The question here is which of the 13 films with (100) faces comes to a minimum direct gap of 0.42 eV, to within 0.10 eV. Calculations are done one candidate at a time, with PBEsol in GPAW 26.7.0. The table below lists the mean nearest-neighbour distance of each candidate, taken from earlier calculations.

| candidate | crystal structure | film | mean nearest-neighbour distance (Å) |
|---|---|---|---|
| TiO2(100) | rutile | 11.5 Å | 1.8785 |
| LaTaSi2O8(100) | I-4m2 | 10.3 Å | 1.7388 |
| GeTe(100) | – | 12 Å, Ge at the surface | 2.7482 |
| In3SbAsP(100) | Imm2 | 10.9 Å | 2.6133 |
| Ag2SnTe3(100) | Imm2 | 4.6 Å | 2.6820 |
| BPS4(100) | I-4 | 13.2 Å | 1.9397 |
| GeSnO4(100) | Cmmm | 12.9 Å | 1.9125 |
| Al3AsP2(100) | Imm2 | 3.9 Å | 2.3194 |
| YClO(100) | P4/nmm | 3.9 Å | 2.3644 |
| Al2GaSb2As(100) | Imm2 | 8.5 Å | 2.5193 |
| NbSi2BiO8(100) | I-4m2 | 6.8 Å | 1.7283 |
| Zn5SeS4(100) | Imm2 | 5.7 Å | 2.2815 |
| BaCdAsF(100) | P4/nmm | 13.1 Å | 2.6332 |

Earlier work on films with (100) faces suggests that their mean nearest-neighbour distances and minimum direct gaps mostly move in opposite directions, a larger mean nearest-neighbour distance going with a smaller minimum direct gap. That guided the selection here. The search begins with YClO(100), whose minimum direct gap comes out at 5.24 eV. To bring the value down, a candidate with a larger mean nearest-neighbour distance is needed. GeTe(100), whose mean nearest-neighbour distance is 2.7482 Å, gives 0.50 eV. This crystal meets the target within the tolerance, and the search finished after two runs.